# Finding a crystal with a chosen minimum direct gap among crystals of space group P-4m2 that contain sulfur

Among 11 crystals of space group P-4m2 that contain sulfur, the aim is to find one whose minimum direct gap is 1.5 eV, within 0.1 eV. Each candidate is calculated in turn with HSE06@PBE using GPAW 26.7.0. All structures used here had previously been relaxed with PBE.

For each candidate, the mean atomic mass is already known:

```
candidate	mean atomic mass (u)
ZrHfS4	66.33
CdZnS2	60.48
Cd2SeS	83.96
Mg2TeS	52.07
Mg2SeS	39.91
ZrHf3S8	73.60
Zn3CdTe2S2	78.48
Zn2SeS	60.45
Be2SeS	32.26
Cd4Te3S	108.06
Mg4Te3S	64.01
```

In earlier results for crystals of space group P-4m2 that contain sulfur, mean atomic mass and minimum direct gap have mostly moved in opposite directions, a higher mean atomic mass going with a smaller minimum direct gap. This helps decide which candidate to try.

The first candidate is Be2SeS, with a minimum direct gap of 3.6 eV. Too high, so Cd2SeS is tried next, with a higher mean atomic mass of 83.96 u. Its result is 1.5 eV. Since the value is within the tolerance, this crystal is the answer, and no further crystals need to be checked.